The density of Ga2SbAs (R3m) as a function of pressure

The aim here is to find the pressure that gives Ga2SbAs (R3m) a density of 5.44 g/cm³, within 0.02 g/cm³. I ran the calculations with PBE in GPAW. The settings are limited to 0, 1.5, 3, 4.5 and 6 GPa, so any run has to use one of them.

My first run was at 0 GPa. It gave 5.18 g/cm³. The current value is too low. Pressure raises the density, so I chose 3 GPa as the next setting. It gave 5.44 g/cm³. Since this lies within the tolerance, no further runs were needed. The search took two runs in total.